The question addressed was at what pressure the longitudinal speed of sound of BP (wurtzite) would be 10.73 km/s, with a tolerance of 0.03 km/s. It was answered by a series of PET-OMAD-S calculations in UPET. No settings other than 0, 4, 8 and 16 GPa could be used for the runs.

The search began at 16 GPa, where the result was 11.31 km/s. Because the opening run sat at an extreme of the range and its result exceeded the target, the search continued from the one side left open. Setting 4 GPa was tried next and yielded 10.92 km/s. From a linear estimate based on the last two runs, the target was expected at about -1.8 GPa. The next run, at 0 GPa, gave 10.73 km/s. With 10.73 km/s at 0 GPa, the target of 10.73 km/s was met. In total, three runs were made.